Among 11 crystals that contain selenium, we looked for a band gap of 0.225 eV, within 0.040 eV. The band gap was computed with r2SCAN+D4 in VASP for one candidate at a time. The crystal structures had been relaxed beforehand with PBE+D3(BJ). The mean atomic mass of each candidate is known and given in the table.

```
candidate,structure,mean atomic mass (u)
Sb4Se3S3,Pmn2_1,82
GaBiTeSe2,R3m,113
GaIn3Te2Se2,P3m1,103
GaSbTe2Se,R3m,105
Bi3Sb3Te6Se2S,Cm,130
GaInTeSe,P-6m2,98
Bi5SbTe5Se4,Cm,141
BiSbSe3,R3m,114
Ga4Se3S,P3m1,68
Bi3Te2Se,P3m1,160
MgIn2Se4,R-3m,81
```

The choice of candidates followed a trend from earlier results for crystals that contain selenium. In these, the band gap mostly falls as the mean atomic mass rises. The first candidate is Sb4Se3S3. Its band gap is 1.081 eV. The result exceeds the target. Bi3Sb3Te6Se2S, with its higher mean atomic mass of 130 u, gives 0.197 eV. This crystal meets the target of 0.225 eV, and the search ends.